Using the unnamed code and PBEsol, we look for the pressure at which the calculated shortest interatomic distance of AgNbO3 (cubic perovskite) equals 1.981 Å, allowing a deviation of 0.001 Å. You are limited to the settings -2, -1, 0, 0.7, 1.5, 5, 7.5 and 10 GPa, and no runs can be made at values in between.

The first calculation, at 0 GPa, yields 1.975 Å. Since the value is too low and pressure usually brings the atoms closer together, there is no need to test settings on the other side. The next run, at -1 GPa, produces 1.978 Å. A straight line through the last two runs reaches the target at about -2.00 GPa. The nearest available setting is -2 GPa, and it gives 1.981 Å. That is close enough to the target of 1.981 Å, and the search stops after three runs.